## Screening crystals that contain carbon for a target maximum zone-centre phonon frequency without LO shift

In this exercise, we search 9 crystals that contain carbon for one with a maximum zone-centre phonon frequency without LO shift of 1987.6 cm⁻¹, to within 10.0 cm⁻¹. Each candidate is calculated separately with MACE-MPA-0 in MACE. The table below lists the mean nearest-neighbour distance for each candidate, taken from earlier calculations.

```
candidate           mean nearest-neighbour distance (Å)
Hf2Mo2CN (Cmmm)                                   2.153
HfMoC (Pnma)                                      2.153
Si5SnPbC5 (Cm)                                    1.979
Mg2Co3Ni3C2 (P4mm)                                2.043
Hf2Ta3NbC6 (Pm)                                   2.249
TaSi4C5 (P3m1)                                    1.931
Zr3CN2 (P-3m1)                                    2.307
SrCN2 (R-3m)                                      1.592
GePb6C5 (P31m)                                    2.345
```

For crystals that contain carbon, a larger mean nearest-neighbour distance mostly goes with a lower maximum zone-centre phonon frequency without LO shift, according to earlier results. This helps us decide which candidate to try.

Starting with HfMoC, we get a maximum zone-centre phonon frequency without LO shift of 509.5 cm⁻¹. The result is below the target. We therefore pick a crystal with a smaller mean nearest-neighbour distance, SrCN2 (1.592 Å), and get 1985.3 cm⁻¹. That is close enough to the target of 1987.6 cm⁻¹, so the search ends with this crystal after two runs.